At which shear strain between [001] and [010] does the mean nearest-neighbour distance of TaNbP2 (Pmm2) reach 2.48 Å, within 0.01 Å? Calculations with SevenNet-0 in SevenNet answer this. The available settings are 0, +1.8, +3.6 and +5.4 %, and no others.

First run: 0 %. Result: 2.54 Å.

The first value was too high, and it came from an end setting. Only one direction is open. The next run uses +3.6 % and gives 2.50 Å.

The last two runs give a straight line. It reaches the target at about +5.4 %. We run at +5.4 %, the nearest setting, and get 2.48 Å.

This is within the tolerance of the target value. We stop here after three runs.